# Matching a required band gap within crystals that contain silicon

The target is a band gap of 2.9 eV, with a tolerance of 0.3 eV, among 14 crystals that contain silicon. Each candidate is calculated separately with BLYP in SIESTA.

The mean atomic mass is already known for every candidate and is listed below.

| candidate | structure | mean atomic mass (u) |
|---|---|---|
| Ta2Ru3MoSi3 | Amm2 | 94 |
| NiSi | NiAs type | 43 |
| SiGeO4 | Cc | 27 |
| MgSiN2 | Pna2_1 | 20 |
| MgSiN2 | R3m | 20 |
| Mg3ZnSi4N8 | P1 | 23 |
| SiC | wurtzite | 20 |
| ScTaPd2Si2 | R3m | 82 |
| K2SiF6 | Fm-3m | 24 |
| HfSi | Pnma | 103 |
| SiGeN2O | Cc | 29 |
| CsRbSiF6 | F-43m | 40 |
| NiSi | zinc blende | 43 |
| Hf3SiO8 | Cmmm | 58 |

Among crystals that contain silicon, a higher mean atomic mass has mostly gone with a smaller band gap in earlier results, so the next candidate is chosen accordingly.

1. The search begins with K2SiF6, which gives 7.3 eV.
2. To bring the value down, the next candidate has a higher mean atomic mass: ScTaPd2Si2 (82 u). The result is 0.7 eV.
3. The straight line through the two most recent results crosses the target at a mean atomic mass of about 63 u. Hf3SiO8, at 58 u, is the closest candidate left and gives 2.6 eV.

This is close enough to 2.9 eV, and the search ends here after three runs.